The question is at which share of Fe replaced by Al the volume per atom of FeCo (CsCl type) reaches 11.15 Å³, within 0.01 Å³. This is answered by calculations with WC in SIESTA 5.4.2. Only a fixed set of settings can be used for the runs, namely 0, 33.3, 66.7 and 100 %.

Starting at 33.3 %, the result is 11.25 Å³. Too high a value is obtained. To find the direction, a further run was made at 100 %, with a result of 11.35 Å³. The change was in the wrong direction, so the next run was made on the other side, at 0 %. This gives 11.15 Å³. This falls within the tolerance, so the search is complete after three runs.

All runs described above are listed below in the order in which they were carried out.

```
share replaced (%)  volume per atom (Å³)
33.3                               11.25
100                                11.35
0                                  11.15
```